## Screening crystals of four elements for a chosen value of shear modulus

Using PET-OMat-S in UPET, we calculate the shear modulus of 9 crystals of four elements one at a time until one reaches 21.73 GPa, within 2.00 GPa.

We begin from the volumes per atom obtained in earlier calculations, shown for each candidate in the table that follows.

<table>
<tr><th>candidate</th><th>structure</th><th>volume per atom (Å³)</th></tr>
<tr><td>TiTaSiGe</td><td>Cm</td><td>16.15</td></tr>
<tr><td>Zr2Hf2CN3</td><td>P-6m2</td><td>12.72</td></tr>
<tr><td>AlFeNi3Pd3</td><td>P-4m2</td><td>12.99</td></tr>
<tr><td>Mg7CdTe2S6</td><td>P3m1</td><td>26.00</td></tr>
<tr><td>Na2In3Sn2Pb</td><td>Pmmm</td><td>27.26</td></tr>
<tr><td>MnFeCoPd</td><td>Pmmm</td><td>13.36</td></tr>
<tr><td>ScZr2HfN</td><td>Cmc2_1</td><td>19.03</td></tr>
<tr><td>Y2MnFeO6</td><td>P-6m2</td><td>12.91</td></tr>
<tr><td>Ac4MgHgGe2</td><td>R-3m</td><td>31.64</td></tr>
</table>

Within crystals of four elements, those with a larger volume per atom have in earlier results mostly shown a lower shear modulus, so the volume per atom serves as a guide when choosing among the candidates.

1. ScZr2HfN is calculated first, and its shear modulus is 57.30 GPa.
2. The result is too high, so we pick Na2In3Sn2Pb, which has a larger volume per atom of 27.26 Å³. Its calculation gives 13.21 GPa.
3. Taking the last two results as points on a straight line places the target at a volume per atom near 25.67 Å³. With 26.00 Å³, Mg7CdTe2S6 is the nearest remaining candidate. It gives 16.07 GPa.

After three runs, the search stops without finding the crystal it was meant to find. The rule behind the search and the values obtained so far place the wanted volume per atom between 19.03 Å³ and 26.00 Å³, but no remaining candidate has a volume per atom in that range. Of the crystals computed, Mg7CdTe2S6 came closest, with 16.07 GPa.